Calculations with PBEsol in the unnamed code, done one candidate at a time, were used to find which of 13 crystals of space group P-3m1 has a basal-plane phonon-limited resistivity at 300 K of 13.2 μΩ cm, within 2.0 μΩ cm. Known Drude plasma energies from earlier calculations, per candidate:

| candidate | Drude plasma energy (eV) |
|---|---|
| Al3Ni2 | 5.38 |
| HfNb2C3 | 5.42 |
| Y3Mg2Al | 3.02 |
| Y3Sb2S | 3.35 |
| HfV2C3 | 3.83 |
| RhRu | 7.53 |
| WMoC2 | 4.22 |
| In3Pt2 | 5.23 |
| InAg2Au | 8.01 |
| HfTa2C3 | 6.21 |
| Hf3C2N | 5.47 |
| TiAl2Ru3 | 4.55 |
| AlCu2Ag | 7.28 |

The choice is guided by earlier results for crystals of space group P-3m1, where a higher Drude plasma energy mostly came with a lower basal-plane phonon-limited resistivity at 300 K.

1. I started with WMoC2. Result: 24.5 μΩ cm.
2. The result is too high. In3Pt2, whose Drude plasma energy is 5.23 eV and so higher, gives 8.4 μΩ cm.
3. Linear estimate from the last two points: Drude plasma energy about 4.93 eV. Nearest candidate left: TiAl2Ru3 at 4.55 eV. Result: 14.1 μΩ cm.

That is close enough to 13.2 μΩ cm to be within the tolerance, so this crystal is the one sought.